This search aims to find the biaxial strain in the (0001) plane at which CdTiO3 (R-3) attains a maximum zone-centre phonon frequency without LO shift of 696.40 cm⁻¹, to within 2.00 cm⁻¹, using PBEsol calculations in VASP 6.6.1. Runs were possible at -2, -1, 0, +1 and +2 % and at no other settings, which limits the question to these points.

A first calculation at 0 % gives 674.68 cm⁻¹. That value falls short of the target, but one run alone does not tell which way to move, so we add a run at +1 %, which gives 664.53 cm⁻¹.

Drawing a straight line through the last two results places the target near -2.1 %. The run at -2 %, the nearest possible setting, gives 697.78 cm⁻¹. This meets the target of 696.40 cm⁻¹ within the tolerance, and the search stops.